A wanted effective electron mass among crystals that contain scandium

The aim is to find, among 16 crystals that contain scandium, one with an effective electron mass of 2.39 mₑ, to within 0.09 mₑ. Candidates are calculated one after another with r2SCAN, using VASP. Here are the band gaps of all candidates, taken from earlier calculations.

| candidate | structure | band gap (eV) |
|---|---|---|
| La2ScAl3O9 | P-3m1 | 2.47 |
| ScIn2BN4 | P3m1 | 0.95 |
| YSc2GaN4 | P4/mmm | 0.68 |
| Sc3Al3In5BN12 | P31m | 1.36 |
| Mg2ScTaO6 | P4/mmm | 1.73 |
| YScO3 | R32 | 4.94 |
| YSc2In2N5 | C2/m | 1.82 |
| ScAlGa2N4 | Cmmm | 0.88 |
| ScGaO3 | R3m | 2.65 |
| Na2ScPCO7 | P2_1/m | 5.02 |
| Sc3Zn2InO8 | R-3m | 3.52 |
| ScHf2TaO8 | I-4 | 4.21 |
| ScBiO3 | P-3m1 | 2.17 |
| Sc3AlGaN5 | Cm | 1.22 |
| ScAl2BiO6 | P4/mmm | 2.68 |
| Sc3AlCd2O8 | R-3m | 3.05 |

Earlier results for crystals that contain scandium show that those with a larger band gap mostly have a larger effective electron mass. This guides the choice of the next candidate.

Candidate 1 is Sc3Zn2InO8. The calculation gives 0.36 mₑ. The result is too low. We move to a crystal with a larger band gap, Na2ScPCO7 (5.02 eV), which gives 4.44 mₑ. Through the last two results a straight line suggests a band gap near 4.27 eV. ScHf2TaO8, at 4.21 eV, is the nearest of the remaining candidates and gives 1.77 mₑ. Too low, so a larger band gap is wanted next. YScO3, with 4.94 eV, gives 2.42 mₑ. So this crystal meets the target 2.39 mₑ, and no further candidates need to be checked.